Searching among films that contain oxygen for a given electron affinity

Which of 12 films that contain oxygen has an electron affinity of 5.36 eV, to within 0.10 eV? To answer this, the electron affinity is calculated for one candidate at a time, with LDA in CP2K 2026.2. The crystal structures had been relaxed beforehand with another method, r2SCAN. The table below lists the band gap of each candidate, taken from earlier calculations.

```
candidate      crystal structure    film  band gap (eV)
AlInO3(11-20)                R3m   8.1 Å          1.457
MgZnO2(010)                   Cm   4.9 Å          1.998
La2SO2(10-11)              P-3m1   9.3 Å          2.747
MgTiO3(0001)                 R-3  13.9 Å          3.528
LaCuSO(100)               P4/nmm   5.9 Å          0.891
ZnSnO3(0001)                 R-3  18.7 Å          1.607
ScGaO3(001)                 Pnma  10.0 Å          2.780
GaAgO2(11-20)               R-3m   4.5 Å          0.838
LaVO4(110)              I4_1/amd   5.3 Å          3.211
MgCd3O4(010)                Amm2  12.9 Å          0.565
TiGeO4(100)                I-4m2   5.6 Å          2.097
Ti2N2O(010)                   Cc  10.2 Å          1.558
```

Among films that contain oxygen, a larger band gap has mostly gone together with a smaller electron affinity in earlier results, and this is used to choose among the candidates. The first candidate is GaAgO2(11-20), whose electron affinity comes out as 4.89 eV. Since the value falls short of the target, the next candidate should have a smaller band gap. This is MgCd3O4(010), at 0.565 eV, which yields 5.33 eV. Since this agrees with 5.36 eV, the crystal sought has been found, after two runs.